# Searching over the biaxial strain in the (0001) plane for a wanted in-plane stress of Li2TaNbO6 (R3)

We look for the biaxial strain in the (0001) plane at which Li2TaNbO6 (R3) has an in-plane stress of 1.557 GPa. A result within 0.300 GPa of this counts as a match. All runs use MACE-MPA-0 in MACE. Only the following settings are open to us for calculations: -1.5, -0.75, +0.75 and +1.5 %. Any answer must come from one of these.

The first run, at +1.5 %, gives 3.002 GPa. The value so far is too high. We know that more stretching needs more tensile stress, so the next setting should lie on the side this points to. We try -0.75 %, which gives -1.641 GPa. A straight line through the last two runs reaches the target at about +0.80 %. The nearest setting available is +0.75 %, and it gives 1.545 GPa. This is close enough to the target of 1.557 GPa, so the search ends after three runs.